Target: a mean nearest-neighbour distance of 2.24 Å within 0.04 Å. Candidates: 10 crystals with the cubic perovskite structure. Calculations: SevenNet-0, SevenNet 0.13.0, one at a time. Candidates and their known mean atomic mass:

```
candidate  mean atomic mass (u)
LaFeS3                    58.19
ZrGeO3                    42.37
RbCaBr3                   73.05
KTaO3                     53.61
CsPbCl3                   89.29
CsTlF3                    78.86
CsTlBr3                  115.40
BaInF3                    61.83
TaCdO3                    68.27
CaNbO3                    36.20
```

Earlier results for crystals with the cubic perovskite structure show that those with a higher mean atomic mass mostly have a larger mean nearest-neighbour distance. This guides the choice among the candidates.

First candidate: RbCaBr3, with a mean nearest-neighbour distance of 3.11 Å.

Above the target, so the choice moves to a lower mean atomic mass. CaNbO3 (36.20 u) gives 2.19 Å.

The linear estimate for the mean atomic mass is about 38.20 u, and of the remaining candidates ZrGeO3 comes nearest, with 42.37 u. It gives 2.24 Å.

The target is 2.24 Å, and this crystal meets it. Total: three runs.